Finding the biaxial strain in the (010) plane at which NbPb2SbO6 (Amm2) reaches the wanted minimum direct gap

We want to know at which biaxial strain in the (010) plane the minimum direct gap of NbPb2SbO6 (Amm2) comes to 1.68 eV, give or take 0.02 eV. The calculations were done with PBE in VASP. I should say that runs are possible at -1, 0, +1 and +2 % and at nothing in between.

The first run was at +2 %, with a result of 1.92 eV. Next comes +1 %, with a result of 1.83 eV. The reason for this choice is that the first run, at an end of the available settings, gave a value that was too high, which leaves only one side open. A linear estimate from the last two runs gives about -0.7 %. The next run was therefore at -1 %, the nearest available setting, with a result of 1.57 eV. Drawing a straight line through the last two results puts the target at roughly -0.2 %. The closest setting I could use was 0 %, and it gave 1.68 eV. With 1.68 eV at 0 %, the target is met. In all, this took four runs.